My goal was a density of 13.36 g/cm³ for NiPt2IrSi2 (R-3m), within 0.03 g/cm³, by adjusting the pressure. I did the calculations in the unnamed code at the LDA level. Any run I do has to be at one of 0, 2, 4 and 8 GPa, as no other settings are possible.

I began with 8 GPa, which gave 13.89 g/cm³.

The value so far was too high. Since pressure raises the density, I knew which side to go to, and the next run at 4 GPa gave 13.63 g/cm³.

A linear estimate from the two latest runs gives about -0.2 GPa. The nearest available setting is 0 GPa, and there the result was 13.35 g/cm³.

Close enough to the target, so I stopped here.